Which biaxial strain in the (001) plane gives Li4BrCl3 (C2/m) the wanted minimum direct gap

We searched for the biaxial strain in the (001) plane that gave Li4BrCl3 (C2/m) a minimum direct gap of 5.595 eV, within 0.010 eV. The calculations used PBE in FLEUR MaX-R8.1. The crystal structures had been relaxed with PBEsol before these calculations. The available settings were -1.5, 0, +1.5 and +3 %. No others could be used.

The first run was at +3 %. It gave 5.509 eV. The first run sat at the edge of the available settings, and its value came out too low. That left one side to search. 0 % came next and gave 5.673 eV. We drew a straight line through the last two results. It hit the target near +1.4 %. We ran the closest setting, +1.5 %, and got 5.598 eV. This lay within the tolerance of the target, so we stopped.